Our task is to find the pressure that brings the change in volume per atom of MgCu2 (cubic Laves) to -12.97 %, within 0.50 %. Each trial is a calculation with SevenNet-l3i5, run in SevenNet 0.13.0. Runs can only be made at 5, 10, 15 and 20 GPa.

A first calculation at 15 GPa gives -12.04 %. Too high. Since one run gives no direction, the next run is at 20 GPa, and it yields -14.61 %. The search ends without a match. The results for 15 GPa and 20 GPa bracket -12.97 %, yet neither falls within the tolerance. We keep 15 GPa as the closest, at -12.04 %. A linear estimate places the target near 16.8 GPa.